Which of 12 crystals of four elements comes to a band gap of 0.813 eV, within 0.100 eV? Calculations with HSE06@PBE in GPAW 26.7.0, made one candidate at a time, answer this. All structures had first been relaxed using r2SCAN. Below, each candidate is listed with its mean atomic mass, which is already known.

```
candidate           mean atomic mass (u)
K2TaAgS4 (Fddd)                       62
Mg4SiSnO8 (P3m1)                      27
Zr3SiGe2N8 (Pm)                       40
Al2GaSbAs2 (I-4m2)                    66
ZnAl2SiN4 (Pm)                        25
Mg2SiGeN4 (P2_1)                      26
CsNaBeF4 (P6_3)                       34
ZnCdHgS3 (C2)                         79
La2Lu2N3F3 (Pm)                       73
Mg2ZnCd5O8 (Pm)                       50
Zr2SnPb3O9 (Cmmm)                     71
Ag2SnPbO4 (P-6m2)                     76
```

For crystals of four elements, earlier results indicate that the band gap is mostly smaller where the mean atomic mass is higher. I chose the candidates accordingly.

I began with Mg2SiGeN4, which gave 4.900 eV. The value was too high. Al2GaSbAs2 has a higher mean atomic mass (66 u) and gave 1.659 eV. I estimated the required mean atomic mass at about 76 u with a straight line through the last two points. Ag2SnPbO4, at 76 u, was the closest match left and gave 0.754 eV. This crystal is the one that was sought, and the search ended after three runs.